# Protocol: selecting one of the crystals that contain aluminium by its maximum zone-centre phonon frequency without LO shift

Using VASP with PBEsol, I determine which of 12 crystals that contain aluminium has a maximum zone-centre phonon frequency without LO shift of 254.7 cm⁻¹, to within 20.0 cm⁻¹, by calculating one candidate after another.

Before starting, I collect the known mean nearest-neighbour distance of each candidate from earlier calculations in a table.

```
candidate   structure  mean nearest-neighbour distance (Å)
ZrAlCu2       Heusler                                 2.67
CaLaTiAlO6      F-43m                                 2.04
Al4SbAsN2       P-42m                                 2.10
AlGa2InSb4        R3m                                 2.67
AlCuTe2        Pmn2_1                                 2.55
Al2Cd       CdI2 type                                 2.87
AlCu            P2_13                                 2.47
LiAl2AgTe4        I-4                                 2.65
Al2Te3             R3                                 2.58
TiAl3Ni4        Im-3m                                 2.51
Al5GaAs6        P-4m2                                 2.46
Al6CuW         P4/mmm                                 2.71
```

Among crystals that contain aluminium, a larger mean nearest-neighbour distance has mostly gone with a lower maximum zone-centre phonon frequency without LO shift in earlier results. I let this guide my choice.

For the first candidate, Al4SbAsN2, the result is 676.7 cm⁻¹. Since the result exceeds the target, I choose ZrAlCu2, with a larger mean nearest-neighbour distance of 2.67 Å. It yields 263.7 cm⁻¹. This is the crystal sought. The search is complete.